For Hg2GeSnAs4 (I-4), we look for the share of As replaced by P that brings the lattice parameter a to 5.962 Å, to within 0.010 Å, using PBEsol calculations in VASP. The available settings are limited to 0, 25, 50, 75 and 100 %.

The search opens with a run at 50 %. The result is 5.896 Å. That is below the target, and a single run does not show which way to move, so a second run is made at 100 %. It gives 5.785 Å. Using a straight line through the two latest runs, the estimate is about 20 %. The nearest setting available is 25 %. Result: 5.965 Å. That falls within tolerance, which finishes the search in three runs.

The table below lists every run described above, in the order in which it was made.

| share replaced (%) | a (Å) |
|---|---|
| 50 | 5.896 |
| 100 | 5.785 |
| 25 | 5.965 |